Calculations with PBEsol in VASP were used to find the biaxial strain in the (0001) plane that brings the minimum direct gap of Ga6PN5 (P31m) to 1.298 eV within 0.004 eV. Within this data set, the setting takes the values 0, +0.5, +1 and +1.5 % only.

A first run was made at 0 %. It gives 1.322 eV.

A value that is too high at the very end of the range leaves only the settings on one side to be tried, and the search accordingly moved to +0.5 %, where the result was 1.298 eV. The result agrees with the target of 1.298 eV within the tolerance, so no further runs were made.